The task: find the biaxial strain in the (0001) plane at which NaCoO2 (R-3m) has a maximum zone-centre phonon frequency without LO shift of 559 cm⁻¹, to within 2 cm⁻¹. We compute with PBEsol in Quantum ESPRESSO 7.5. The set of possible settings consists of -2, -1, 0, +1 and +2 % and nothing in between.

The search begins at 0 %, which gives 578 cm⁻¹.

The result lies above the target. To find the direction, we run at -2 %, which yields 594 cm⁻¹.

The linear estimate from the last two runs points to about +2.4 %. We run at +2 %, the closest available setting, and obtain 559 cm⁻¹.

This matches the target 559 cm⁻¹ within the tolerance, so no further run is needed. The search uses three runs.